# Searching crystals of space group Pmm2 for a chosen maximum zone-centre phonon frequency without LO shift

Using PET-OMAD-S in UPET, we will calculate the maximum zone-centre phonon frequency without LO shift of 15 crystals of space group Pmm2 one by one until we find one at 277.6 cm⁻¹, allowing a deviation of 20.0 cm⁻¹.

From earlier calculations we already know the volume per atom of each candidate. The table lists them.

| candidate | volume per atom (Å³) |
|---|---|
| HfTi3C2N2 | 10.202 |
| AlTlAsP | 24.817 |
| ZrTi2VSi4 | 14.973 |
| TiCu6W | 12.424 |
| TaGe2Pb | 25.027 |
| AlGa3Sb2P2 | 24.120 |
| Al7GaAs4P4 | 21.600 |
| Al2B2PN3 | 9.538 |
| TiWSiGe | 14.846 |
| Ti2TaAl5 | 15.719 |
| ZrNbN2 | 11.316 |
| TaNb5C6 | 11.320 |
| ZrHf2Nb | 20.854 |
| GePb6C5 | 20.075 |
| Si5Ge6Pb | 22.609 |

For crystals of space group Pmm2, earlier results show a common pattern: when the volume per atom is larger, the maximum zone-centre phonon frequency without LO shift is mostly lower. Let's use that to pick candidates.

As a first try, AlTlAsP gives 396.7 cm⁻¹. The value lies above the target. A crystal with a larger volume per atom is therefore next: TaGe2Pb, whose volume per atom is 25.027 Å³. It gives 263.8 cm⁻¹. Here we have found the crystal we wanted, after two runs.